The aim here is to find, among 13 point defects in crystals that contain magnesium, one with a maximum gap near the Fermi level of 1.112 eV to within 0.070 eV. Each candidate is calculated in turn using PBEsol in the unnamed code. From earlier calculations, we have the following values of distance to the site's neighbours for the candidates.

```
candidate	crystal structure	defect	mean distance to neighbours (Å)
MgGeAs2	I-42d	Ta-doped, cell of 32 atoms	2.462
Mg2Zn4Te3S3	Cm	In-doped, cell of 36 atoms	2.677
MgGa2SiN4	I-42m	Cd-doped, cell of 40 atoms	2.167
Mg3N2	P6_3/mmc	S-doped, cell of 70 atoms	2.340
Mg2AsI	P3m1	25% Te, −0.75% biaxial strain in the (0001) plane	2.767
Mg2InAgS4	I-42m	Bi-doped, cell of 40 atoms	2.736
MgCN2	R-3m	Ge-doped, cell of 64 atoms	1.752
MgZn3O4	Cm	F-doped, −2.4% biaxial strain in the (11-20) plane, cell of 32 atoms	2.127
MgCdSeS	Pmm2	As-doped, cell of 32 atoms	2.604
MgSnO3	R-3	Cu-doped, cell of 40 atoms	2.133
Mg3Zn2O5	R-3m	Al-doped, cell of 70 atoms	1.967
MgPbTeSe	R3m	Ga-doped, cell of 28 atoms	3.034
MgZnSi2O6	R3	In-doped, cell of 40 atoms	2.091
```

Among point defects in crystals that contain magnesium, earlier results indicate that the distance to the site's neighbours and the maximum gap near the Fermi level tend to move in opposite directions. This is used to guide the choice.

The first candidate is Al-doped Mg3Zn2O5, with a maximum gap near the Fermi level of 2.398 eV.

Since the result is above the target, the next candidate should have a larger distance to the site's neighbours. We pick Ta-doped MgGeAs2 (2.462 Å), which gives 0.612 eV.

A linear estimate through the two most recent results gives a distance to the site's neighbours of about 2.323 Å. Of the candidates still available, S-doped Mg3N2 lies nearest at 2.340 Å, and its result is 1.131 eV.

It therefore matches the target of 1.112 eV, and the search is complete.